Which of 12 crystals of space group Cmcm has a volume per atom of 26.240 Å³, within 0.600 Å³? We calculate the volume per atom one candidate at a time with PBE in GPAW. The table below lists the mean atomic mass of each candidate, which is already known:

| candidate | mean atomic mass (u) |
|---|---|
| Au2SiP2 | 96.79 |
| ZrSi2 | 49.13 |
| TlI | 165.64 |
| Na2AgSb | 68.90 |
| SrLuCuS3 | 70.39 |
| MgAl2Cu | 35.45 |
| MgSeO4 | 27.88 |
| ZrGe | 81.93 |
| CdCuAg | 94.61 |
| CuI | 95.22 |
| SrCaTi2O6 | 31.94 |
| ZrTlCuS3 | 75.89 |

Earlier results for crystals of space group Cmcm show that those with a higher mean atomic mass mostly have a larger volume per atom. This guides the choice of candidates.

Starting with MgSeO4, we obtain 12.759 Å³. To raise the value, the next candidate has a higher mean atomic mass. This is CdCuAg at 94.61 u, giving 17.405 Å³. The value is short of the target, so we pick TlI, whose mean atomic mass is higher at 165.64 u. The calculation gives 42.280 Å³. The result exceeds the target. We move to a lower mean atomic mass and take CuI (95.22 u), which yields 26.600 Å³. This crystal falls within the tolerance and is therefore the match. The search took four runs.